# Tuning the uniaxial stress of CaCoO2 (P4/mmm) by strain along [100] under uniaxial stress

The question is at which strain along [100] under uniaxial stress the uniaxial stress of CaCoO2 (P4/mmm) comes to -1.771 GPa to within 0.300 GPa. It is answered by calculations with PBE in GPAW. Calculations can be carried out at the following settings only: -2, -1, +1 and +2 %.

Run 1, at +1 %, gives 1.705 GPa. The current result is too high. It is known that more stretching needs more tensile stress, so the search moves to -2 %, where the value is -3.574 GPa. The last two runs, joined by a straight line, place the target at about -1.0 %. At -1 %, the nearest setting available, the result is -1.820 GPa. This meets the target of -1.771 GPa within the tolerance, and the search stops here.